We have 11 crystals that contain oxygen and want one with a density of 3.2 g/cm³, give or take 0.2 g/cm³. The density is obtained from PBEsol calculations in VASP 6.6.1, for one candidate after another.

The mean atomic mass is already known for every candidate and is listed below.

```
candidate,structure,mean atomic mass (u)
Li2O,antifluorite,10.0
Ba2HgPdO4,P4/mmm,80.7
TiGe3O8,P2,32.8
TaGeSn2O8,Pmm2,51.6
RbCdCO3F,P-6m2,39.6
SrZrGa2O6,R32,41.4
Li4GeO4,Cmcm,18.3
VInO4,Cmcm,38.3
Ba2SeO,P4/mmm,92.4
Na2CO3,C2/m,17.7
HfSn3O8,P-42m,55.2
```

Among crystals that contain oxygen, a higher mean atomic mass has mostly gone together with a higher density in earlier results, and we use this to choose. Our first choice is VInO4. Its density is 4.7 g/cm³. The result lies above the target. We therefore move to Li4GeO4, with a lower mean atomic mass of 18.3 u, and obtain 3.2 g/cm³. So this crystal is the answer, matching 3.2 g/cm³ closely enough.